**Screening of crystals of two elements by density**

Of 13 crystals of two elements, the one whose density equals 11.6 g/cm³ to within 0.2 g/cm³ is to be identified. Calculations are done singly, with PBE using the unnamed code.

For all candidates, the mean atomic mass is available in advance. The values are as follows.

| candidate | structure | mean atomic mass (u) |
|---|---|---|
| SnO2 | I4_1/amd | 50.24 |
| ReP | NiAs type | 108.59 |
| B3As | Pm-3n | 26.84 |
| RbMg2 | P6/mmm | 44.69 |
| BeTe | P4/nmm | 68.31 |
| Rb2Ag | antifluorite | 92.94 |
| Ca3Mn | Cu3Au type | 43.79 |
| La2O3 | P4mm | 65.16 |
| Ni3O | ReO3 type | 48.02 |
| LiRu | P4/mmm | 54.00 |
| BaH4 | P-6m2 | 28.27 |
| PC5 | P-31m | 15.17 |
| B3As4 | P-43m | 47.45 |

Earlier results for crystals of two elements show that those with a higher mean atomic mass mostly have a higher density. This trend guides the choice of candidates here.

For B3As, the first candidate, the calculation gave 4.6 g/cm³. The result falls short of the target. The next candidate is therefore ReP, whose mean atomic mass is higher at 108.59 u. Its result was 11.7 g/cm³. The result matches the target of 11.6 g/cm³, so this is the crystal that was looked for. The search took two runs.